### Finding the pressure that gives SnTe (rock salt) a chosen shortest interatomic distance

The aim is to find the pressure that brings the shortest interatomic distance of SnTe (rock salt) to 2.96 Å, to within 0.02 Å. Calculations use PBE in the unnamed code. We can run at -2, -1, 0, 0.9, 15, 22.5 and 30 GPa only.

We start at -2 GPa and obtain 3.27 Å. It is known that pressure usually brings the atoms closer together. As the current value is too high, the search moves to -1 GPa and obtains 3.23 Å. Linearly, the last two runs point to about 5.75 GPa. Running at 0.9 GPa, the nearest available, yields 3.18 Å. Drawing a straight line through the last two points puts the target near 9.26 GPa. We run the closest available setting, 15 GPa, and get 2.97 Å. The target of 2.96 Å is thus met within the tolerance after four runs.